Searching point defects in crystals that contain rhodium for a target substitution energy

We calculate the substitution energy of 13 point defects in crystals that contain rhodium with MACE-MPA-0 in MACE, one candidate at a time, until one comes within 0.100 eV of 1.697 eV.

The table below lists the change in volume per atom of each candidate, taken from earlier calculations.

```
candidate    crystal structure                      defect  change in volume (%)
Zr2Rh                   I4/mcm  Au-doped, cell of 24 atoms                   0.9
Ti2Al2RhRu3             P4/mmm  Pd-doped, cell of 32 atoms                   0.4
Al2Rh             antifluorite  Ni-doped, cell of 24 atoms                  -0.9
Al4RhIr                 I4/mmm  Li-doped, cell of 24 atoms                   0.5
Rh2Sn                     Pnma  Al-doped, cell of 24 atoms                  -1.6
Zr2Rh2BiSb                 R3m  Se-doped, cell of 24 atoms                  -1.2
YRh2Si2                 I4/mmm  Au-doped, cell of 25 atoms                   1.0
Rh2Bi             antifluorite  Ge-doped, cell of 24 atoms                  -2.3
BaRh2As2                I4/mmm  Si-doped, cell of 25 atoms                  -0.9
Al4RhRu3                 Im-3m  Cu-doped, cell of 32 atoms                  -0.2
PtRhW6                  P4/mmm  Au-doped, cell of 32 atoms                   0.3
AlRh                 CsCl type  Cu-doped, cell of 32 atoms                  -0.1
MgRh2O4                 spinel  Sb-doped, cell of 28 atoms                   3.7
```

For point defects in crystals that contain rhodium, earlier calculations suggest that change in volume per atom and substitution energy tend to rise together. The choice of the next candidate follows this trend.

First up is Ge-doped Rh2Bi. The calculation gives a substitution energy of -1.463 eV. Since we fell short, the next choice is Au-doped Zr2Rh, with a larger change in volume per atom of 0.9 %. Its result is 0.613 eV. Below target. Going to a larger change in volume per atom, we calculate Au-doped YRh2Si2 (1.0 %) and get 1.666 eV. This crystal meets the target within the tolerance. The search took three runs in total.